**Setting the volume per atom of Al2InN3 (Cmc2_1) by adjusting the strain along [001] under uniaxial stress**

The aim of this search is to find the strain along [001] under uniaxial stress at which the volume per atom of Al2InN3 (Cmc2_1) reaches 12.20 Å³, within 0.01 Å³. The question is answered with PET-OMat-S calculations in UPET. It should be kept in mind that the runs are restricted to the settings -1.5, -0.75, 0, +0.75 and +1.5 %.

The search begins at +1.5 %, where the result is 12.31 Å³. So far the value is too high. Since stretching a crystal usually gives it more volume, the next setting should lie on the side that corrects this, and 0 % was chosen. It gave 12.20 Å³. This is close enough to the target to end the search, which took two runs in total.